## Which of the crystals that contain nitrogen has the band gap we are after

To find which of 13 crystals that contain nitrogen reaches a band gap of 2.923 eV (within 0.100 eV), I calculated candidates one after the other using r2SCAN in VASP 6.6.1. The crystal structures were relaxed with PBE before these calculations.

Here are the known values of the mean atomic mass for all the candidates.

| candidate | structure | mean atomic mass (u) |
|---|---|---|
| Sc4Ga3PN8 | Pm | 33 |
| Y2ScInN4 | R-3m | 49 |
| Ga2PN | P-4m2 | 46 |
| Al5Ga2InN8 | P-42m | 31 |
| Ta5VC2N4 | Cm | 86 |
| RuMoN2 | P3m1 | 56 |
| HfSiGe3SnN8 | Pm | 47 |
| TiSi2GeN4O2 | P1 | 26 |
| Sc2Al3BN6 | P3m1 | 22 |
| ScGa3N4 | P-6m2 | 39 |
| VN | rock salt | 32 |
| Ta3Nb3C2N4 | Cm | 75 |
| V3In3N8 | Pm | 44 |

Earlier results for crystals that contain nitrogen show that those with a higher mean atomic mass mostly have a smaller band gap, so I used that to guide the choice. Starting with HfSiGe3SnN8, I got a band gap of 1.821 eV. With the result too low, Al5Ga2InN8 came next because of its lower mean atomic mass (31 u). It gave 2.870 eV. This one fits, and the search ended after two runs.